Among 10 point defects in crystals that contain oxygen, one with a change in volume per atom of 4.311 % (tolerance 0.200 %) is sought. Candidates are calculated one by one using PBEsol in the unnamed plane-wave code.

Earlier calculations give the following values of distance to the site's neighbours for the candidates.

```json
[
  {"candidate": "ZnNi3O4", "crystal structure": "R-3m", "defect": "Ga-doped, cell of 32 atoms", "mean distance to neighbours (Å)": 2.016},
  {"candidate": "Ba2MnFeO6", "crystal structure": "P4/mmm", "defect": "4.17% F", "mean distance to neighbours (Å)": 2.085},
  {"candidate": "Ta2O5", "crystal structure": "Pmmn", "defect": "5% Cl", "mean distance to neighbours (Å)": 2.451},
  {"candidate": "ZrSiO4", "crystal structure": "I4_1/amd", "defect": "B-doped, cell of 48 atoms", "mean distance to neighbours (Å)": 1.484},
  {"candidate": "LaAlO3", "crystal structure": "R-3c", "defect": "12.5% Ru", "mean distance to neighbours (Å)": 2.007},
  {"candidate": "GeO2", "crystal structure": "P4_2/mnm", "defect": "F-doped, cell of 24 atoms", "mean distance to neighbours (Å)": 2.080},
  {"candidate": "Ag4SO", "crystal structure": "P-43m", "defect": "N-doped, cell of 24 atoms", "mean distance to neighbours (Å)": 1.994},
  {"candidate": "LiTaO3", "crystal structure": "R3c", "defect": "In-doped, cell of 40 atoms", "mean distance to neighbours (Å)": 2.123},
  {"candidate": "Ba2IrO4", "crystal structure": "I4/mmm", "defect": "Se-doped, cell of 35 atoms", "mean distance to neighbours (Å)": 2.405},
  {"candidate": "Sc2O3", "crystal structure": "C2/m", "defect": "La-doped, cell of 30 atoms", "mean distance to neighbours (Å)": 2.367}
]
```

Guiding rule, from earlier results for point defects in crystals that contain oxygen: the distance to the site's neighbours and the change in volume per atom mostly rise together, so a larger distance to the site's neighbours points to a larger change in volume per atom.

1. The first candidate is LaAlO3 with 12.5% Ru. Its change in volume per atom comes out as 1.839 %.
2. The result is too low. La-doped Sc2O3, with a larger distance to the site's neighbours (2.367 Å), follows and gives 4.286 %.

That matches the target of 4.311 %, so this crystal is the one sought. The search is complete after two runs.